### Selecting among crystals of space group Cm that contain tellurium by band gap

Which of 9 crystals of space group Cm that contain tellurium has a band gap of 0.19 eV, within 0.02 eV? The candidates were calculated one at a time with LDA in VASP 6.6.1 to answer this. The table below lists the volume per atom of each candidate, as known from earlier calculations.

```
candidate      volume per atom (Å³)
Cd6TeSe2S3                    26.53
Bi2Sb2Te2Se3S                 27.65
Cd4TeSe3                      28.72
Zn5CdTe2Se3S                  23.80
ZnCd2Hg3Te6                   32.26
Hg7Te5S2                      30.82
GaInTe3                       29.61
Zn5CdTe3Se3                   25.27
Cd6TeSe5                      28.25
```

Since earlier results for crystals of space group Cm that contain tellurium mostly pair a larger volume per atom with a smaller band gap, candidates were chosen with this in mind. For Cd6TeSe2S3, the first candidate, the calculated band gap is 0.23 eV. Since the result lies above the target, the next candidate has a larger volume per atom. It is Bi2Sb2Te2Se3S, at 27.65 Å³, and it gives 0.37 eV. With Bi2Sb2Te2Se3S, the value moves away from the target rather than toward it, so the volume per atom cannot be the whole story. The search therefore continues. Being too high, the result leads to GaInTe3, a candidate with a larger volume per atom of 29.61 Å³. Its calculation gives 0.18 eV. This crystal meets the target within the tolerance and ends the search.